We seek the share of Ge replaced by Si at which Ge (diamond) attains a density of 2.3 g/cm³, within 0.1 g/cm³, using MACE-MPA-0 calculations in MACE. Calculations are, however, available only at 0, 12.5, 62.5, 75 and 100 %, so the answer must be drawn from these settings alone.

At 62.5 %, the calculation yields 3.5 g/cm³.

The value exceeds the target. Since one run alone does not reveal the direction of change, a further calculation is performed at 100 %, yielding 2.3 g/cm³.

This agrees with the target of 2.3 g/cm³ to within the tolerance, and the search ends after two runs.